The question addressed here is at which strain along [001] under uniaxial stress the band gap of SrHgPBr (Pmm2) comes to 0.972 eV within 0.010 eV. Calculations with PBE in the unnamed plane-wave code provide the answer. Runs can be carried out at -2, -1, 0, +1 and +2 %, and at no other setting.

The search begins at 0 %, where the result is 0.885 eV. To learn which way to move from a value below the target, a second calculation is carried out at +2 %. It gives 1.003 eV.

With the target bracketed by 0 % and +2 %, the search continues at +1 %, where the result is 0.943 eV. The search concludes without success. The target of 0.972 eV lies between the values for the adjacent settings +1 % and +2 %, and both miss it by more than the tolerance. The closer value, 0.943 eV, belongs to +1 %. A linear estimate puts the required setting at about +1.5 %.